## Finding a crystal with a chosen substitution energy among lead-doped crystals

This section searches 15 lead-doped crystals for one with a substitution energy of -1.0 eV. A deviation of 0.1 eV is allowed. Each candidate is calculated separately with PBEsol in VASP. Earlier calculations provide the distance to the site's neighbours of all candidates. These values are listed below.

<table>
<tr><th>candidate</th><th>crystal structure</th><th>defect</th><th>mean distance to neighbours (Å)</th></tr>
<tr><td>GaIn3P4</td><td>Pmm2</td><td>Pb-doped, +1.5% biaxial strain in the (001) plane, cell of 32 atoms</td><td>2.695</td></tr>
<tr><td>AlIn2N3</td><td>P3m1</td><td>Pb-doped, cell of 36 atoms</td><td>2.365</td></tr>
<tr><td>InGaZnO4</td><td>R3m</td><td>Pb-doped, cell of 28 atoms</td><td>2.167</td></tr>
<tr><td>CdGeP2</td><td>I-42d</td><td>Pb-doped, cell of 32 atoms</td><td>2.575</td></tr>
<tr><td>MgNi2Sb</td><td>Heusler</td><td>Pb-doped, cell of 32 atoms</td><td>2.729</td></tr>
<tr><td>Mg3Sc</td><td>Cu3Au type</td><td>Pb-doped, cell of 32 atoms</td><td>3.160</td></tr>
<tr><td>BiVO4</td><td>I4_1/a</td><td>Pb-doped, cell of 24 atoms</td><td>2.466</td></tr>
<tr><td>LaBiO3</td><td>R3c</td><td>Pb-doped, cell of 30 atoms</td><td>2.388</td></tr>
<tr><td>AuSb2</td><td>Pa-3</td><td>Pb-doped, cell of 24 atoms</td><td>2.879</td></tr>
<tr><td>ScAlGaInO6</td><td>R3</td><td>Pb-doped, cell of 40 atoms</td><td>2.346</td></tr>
<tr><td>Al7Cu</td><td>P2/m</td><td>Pb-doped, cell of 32 atoms</td><td>2.973</td></tr>
<tr><td>GaW3</td><td>Pm-3n</td><td>Pb-doped, cell of 32 atoms</td><td>2.855</td></tr>
<tr><td>Li5In4</td><td>P-3m1</td><td>Pb-doped, cell of 36 atoms</td><td>3.152</td></tr>
<tr><td>GaSbP6</td><td>R3m</td><td>Pb-doped, +2% biaxial strain in the (0001) plane, cell of 32 atoms</td><td>2.930</td></tr>
<tr><td>Ga4Sb3P</td><td>P-43m</td><td>Pb-doped, cell of 32 atoms</td><td>2.846</td></tr>
</table>

We use a trend to guide the search. For lead-doped crystals, earlier results link a larger distance to the site's neighbours to a lower substitution energy in most cases.

The search begins with Pb-doped GaW3. Its substitution energy is 3.0 eV. Since the value is too high, the search moves to a larger distance to the site's neighbours. The next candidate is Pb-doped Mg3Sc, with 3.160 Å. It gives -1.0 eV. The target of -1.0 eV is met within the tolerance. The search over crystals took two runs.